Screening crystals that contain titanium for a wanted minimum direct gap

The aim is to find which of 11 crystals that contain titanium has a minimum direct gap of 2.824 eV, within 0.050 eV. The minimum direct gap is calculated for one candidate at a time with PBE+U in SIESTA 5.4.2.

The table below lists the mean nearest-neighbour distance of every candidate, taken from earlier calculations.

```
candidate                  mean nearest-neighbour distance (Å)
TiSi2SnO8 (Immm)                                         1.856
CaTiO3 (Amm2)                                            2.025
Ti2SnPb3O9 (P4/mmm)                                      2.161
ZrTi2Pb3O9 (Cmm2)                                        2.075
Ti2Ge3SnO9 (P4/mmm)                                      2.110
PbTiO3 (P4mm)                                            2.090
Ti2CO6 (C222)                                            1.591
TiO2 (Fd-3m)                                             1.839
TiGeO3 (cubic perovskite)                                2.111
TiGe2S2O4 (P1)                                           1.900
TiRuO3 (R-3)                                             2.025
```

Earlier results for crystals that contain titanium show that those with a larger mean nearest-neighbour distance mostly have a smaller minimum direct gap. This was used to guide the choice of the next candidate. For the first candidate, CaTiO3, the result is 2.909 eV. The result is above the target, so we choose a crystal with a larger mean nearest-neighbour distance, namely ZrTi2Pb3O9 (2.075 Å). It gives 2.829 eV. The search stopped here, since this crystal gives the required value within the tolerance.